Calculations with PBE in CP2K 2026.2 are used to track down the biaxial strain in the (001) plane at which the band gap of Zr3HfO8 (Amm2) comes to 4.25 eV, allowing a margin of 0.01 eV. All values refer to crystal structures that were relaxed beforehand with PBEsol. Because runs can only be performed at -1.5, -0.75, 0, +0.75 and +1.5 %, the question comes down to choosing among these settings.

The first run, at 0 %, gives 4.19 eV. This result is below the target, and one run alone cannot show which way the setting should move, so the next run is made at +0.75 %, giving 4.02 eV. That moved away from the target, so the search turns around and tries -1.5 % on the other side, obtaining 4.28 eV. As the target sits between the results at -1.5 % and 0 %, the setting -0.75 % in between is tried next. The result is 4.25 eV. That falls inside the tolerance, which brings the search to a close.